# Screening crystals of two elements for a target shear modulus

The aim is to find, among 10 crystals of two elements, a crystal whose shear modulus is 90.3 GPa, to within 4.0 GPa. Candidates are calculated one after the other using r2SCAN in the unnamed code.

From earlier calculations, the candidates have the following values of volume per atom.

| candidate | volume per atom (Å³) |
|---|---|
| Zn3Mo (Cu3Au type) | 13.997 |
| AlAg (P-3m1) | 16.544 |
| HfO2 (I4_1/amd) | 14.009 |
| CdS (wurtzite) | 25.401 |
| TiGa (P4/mmm) | 15.443 |
| CdTe (R3m) | 35.270 |
| Al3Ag (I4/mmm) | 16.528 |
| RhRu3 (Cu3Au type) | 13.567 |
| YPb3 (Cu3Au type) | 28.706 |
| Ta2Mo3 (R-3m) | 16.478 |

The choice here is guided by earlier results for crystals of two elements, where a larger volume per atom has mostly come with a lower shear modulus. First up is HfO2, with a result of 49.2 GPa. That is below the target. Next comes RhRu3, with a smaller volume per atom of 13.567 Å³, and it gives 215.4 GPa. Since the result is above the target, a crystal with a larger volume per atom comes next. Zn3Mo, at 13.997 Å³, gives 88.1 GPa. That matches 90.3 GPa within the tolerance, so this crystal is the one sought, found after three runs.